I searched for the biaxial strain in the (0001) plane that gives WMoSe2S2 (P-6m2) a volume per atom of 17.797 Å³, accepting a deviation of 0.080 Å³. All runs used PET-OMat-S+D3(BJ) with UPET 0.3.1. Please keep in mind that only -3, -1.5, 0, +1.5 and +3 % can be computed. Intermediate settings are not accessible.

At 0 %, the calculation gives 18.633 Å³. Because stretching a crystal usually gives it more volume, and the current value is too high, the appropriate next step is -1.5 %. The run there gives 18.215 Å³.

Drawing a straight line through the two most recent points puts the target near -3.0 %, so the next run is at -3 %, the closest setting available, and it yields 17.794 Å³. The search ends here, with 17.794 Å³ at -3 %, after three runs.